Goal: find among 16 crystals of space group P-3m1 one with a mean nearest-neighbour distance of 2.76 Å within 0.04 Å. Candidates are calculated one after another using PBEsol in VASP.

Each candidate's mean atomic mass is known in advance:

\begin{tabular}{lr}
\hline
candidate & mean atomic mass (u) \\
\hline
ZrNb3C2N2 & 52.75 \\
BaPb2S3 & 107.98 \\
MgPb2SeS2 & 96.97 \\
Ca2PF & 32.53 \\
GeSn2Te3 & 115.47 \\
Rb2PdC2 & 60.28 \\
Mg2PbN2 & 56.76 \\
TiVCrN3 & 32.14 \\
Ba2Ag2BiSb & 136.86 \\
Sc5RuN6 & 34.16 \\
SrZn2P2 & 56.07 \\
Mg2ZnAu3 & 117.48 \\
SrAl2Ge2 & 57.37 \\
CrFeAs2 & 64.42 \\
CrRe2 & 141.47 \\
Hf2N2O & 80.20 \\
\hline
\end{tabular}

Known trend for crystals of space group P-3m1: mean atomic mass and mean nearest-neighbour distance mostly rise together. The choice of candidates follows this. Starting candidate: Hf2N2O, with 2.15 Å. That is too low. Next comes a crystal with a higher mean atomic mass: Ba2Ag2BiSb, at 136.86 u. It gives 3.07 Å. A straight line through the last two results puts the target at a mean atomic mass of about 117.77 u. Mg2ZnAu3 comes nearest among those left, at 117.48 u. It gives 2.76 Å. This is the crystal that was looked for. The search ends here.